# Picking one of the crystals of space group P4/mmm to match a minimum direct gap

Question: which of 10 crystals of space group P4/mmm has a minimum direct gap of 3.447 eV, within 0.080 eV? Minimum direct gap was calculated one candidate at a time with MS2 in VASP. Each candidate already has a calculated mean nearest-neighbour distance from earlier work. These are the values:

```
candidate	mean nearest-neighbour distance (Å)
SrHf2PbO6	2.219
MgZnO2	2.120
Hf2TiPb3O9	2.162
Sr2TiSnO6	2.138
TaInSn2O6	2.142
TaAlPb2O6	2.082
BaSn2PbO6	2.210
SrCaSn2O6	2.185
Sr2ZrTiO6	2.152
TaAlSn2O6	2.056
```

For crystals of space group P4/mmm, previous results show a trend: larger mean nearest-neighbour distance, mostly larger minimum direct gap. The choice of candidates follows it.

The calculated minimum direct gap of TaInSn2O6, the first candidate, is 1.706 eV.

Below target, so the next candidate has a larger mean nearest-neighbour distance: SrHf2PbO6 at 2.219 Å. It gives 3.419 eV.

That is close enough to 3.447 eV to be within the tolerance, so this crystal is the one sought.